### Step by step: choosing the biaxial strain in the (001) plane for a wanted in-plane stress in B4PN3 (Cm)

Using PBEsol in VASP 6.6.1, we will search for the biaxial strain in the (001) plane at which the in-plane stress of B4PN3 (Cm) comes to -10.77 GPa, allowing a deviation of 1.00 GPa. You cannot pick any value you like here. Runs are possible at -1.5, -0.75, +0.75 and +1.5 %, and at no other settings.

To begin, a run at -0.75 % yields -5.22 GPa. So far the value is too high. Since more stretching needs more tensile stress, the next setting should lie on the side this points to, so we try -1.5 %. It gives -10.72 GPa. We are now within the tolerance, which ends the search after two runs.